Which share of S replaced by Se gives LiGaS2 (I-42d) a volume per atom of 21.651 Å³, within 0.200 Å³? Runs with HISS+SOC in the unnamed code settle it. Runs are possible only at the following settings: 0, 25, 50, 75 and 100 %.

A run at 25 % yields 20.496 Å³.

The value is below the target. With one run the direction is unknown, so a second run follows at 0 %. It gives 19.711 Å³.

That step made things worse. At 75 %, on the opposite side, the result is 22.162 Å³.

The last two results, joined by a straight line, hit the target at about 59 %. A run at 50 %, the nearest setting, gives 21.291 Å³.

Between 50 % and 75 % the result crosses 21.651 Å³, yet neither setting lands within the tolerance. No setting in between is available. The nearest result is 21.291 Å³, from 50 %. Interpolating linearly gives about 60 %.